Among 14 crystals of four elements, I want the one whose effective hole mass comes to 1.3 mₑ within 0.1 mₑ. The effective hole mass is calculated with r2SCAN+D4 in the unnamed plane-wave code, candidate by candidate.

For each candidate the minimum direct gap is already known from earlier calculations, as follows.

| candidate | minimum direct gap (eV) |
|---|---|
| H4CSN2 (P2_1/c) | 4.8 |
| Al5Ga3As4P4 (Cm) | 0.7 |
| LaBiTeO2 (I4mm) | 1.6 |
| Mg2GaIn3O8 (R-3m) | 2.7 |
| AlGa4InP6 (R3) | 1.7 |
| Bi3SbTe3Se3 (R3m) | 0.5 |
| MgZnCd2S4 (Pm) | 2.3 |
| Be2InCuS4 (I-42m) | 2.1 |
| Zn2Cd2SeS3 (R3m) | 1.6 |
| Al5Ga3Sb4As4 (Cm) | 0.4 |
| H4CSN2 (Pnma) | 3.8 |
| Al4GaAsP4 (R3m) | 2.3 |
| SeC2S2N2 (Pnma) | 2.6 |
| Al2Ga3As4P (R3m) | 1.4 |

For crystals of four elements, earlier results suggest that the effective hole mass is mostly larger where the minimum direct gap is larger. I pick candidates on that basis.

For Al2Ga3As4P, the first candidate, the effective hole mass is 0.2 mₑ. Too low, so next a crystal with a larger minimum direct gap: Mg2GaIn3O8, at 2.7 eV. It gives 1.4 mₑ. This is the crystal sought. Search finished after two runs.